**Minimum direct gap of KLaTi2O6 (Pmm2) as a function of strain along [001] under uniaxial stress**

The aim is to find the strain along [001] under uniaxial stress at which KLaTi2O6 (Pmm2) has a minimum direct gap of 2.57 eV, within 0.02 eV. The minimum direct gap is calculated with PBE in SIESTA 5.4.2. Calculations are available only at -2.4, -1.2, 0, +1.2 and +2.4 %.

At +1.2 %, the first run yields 2.52 eV. Being below the target, this result alone does not show which way to move. A run at +2.4 % gives 2.57 eV. The result lies within the tolerance, so the search stops here.